How the biaxial strain in the (0001) plane is chosen to give ScIn3O6 (R3) a wanted density

A value of the biaxial strain in the (0001) plane is looked for at which the density of ScIn3O6 (R3) lies within 0.01 g/cm³ of 6.31 g/cm³. The calculations are done in UPET with PET-OMat-S. For this question, the settings at which runs can be carried out are -1.5, 0, +1.5 and +3 %, and no others.

First, the calculation is run at 0 %, giving 6.22 g/cm³. The result obtained so far is too low. This can be corrected by using the fact that stretching a crystal usually lowers its density. On that basis -1.5 % is chosen, giving 6.31 g/cm³. The required accuracy has been reached, and the search is finished with two runs.